The lattice parameter a of WS3 (P4/ncc) depends on the pressure. Using PBEsol in Quantum ESPRESSO, we search for the setting that brings it to 5.8563 Å, within 0.0040 Å. The setup permits calculations at 0, 1.5, 3 and 6 GPa, and no other values can be chosen.

Starting at 6 GPa, the value comes out as 5.8637 Å. An initial value above the target, obtained at the limit of the range, left settings on only one side to try. Next was 1.5 GPa: 5.8040 Å. As the target lies between the values found at 1.5 GPa and 6 GPa, the next calculation uses 3 GPa. It gives 5.8542 Å. With 5.8542 Å at 3 GPa, the target is met.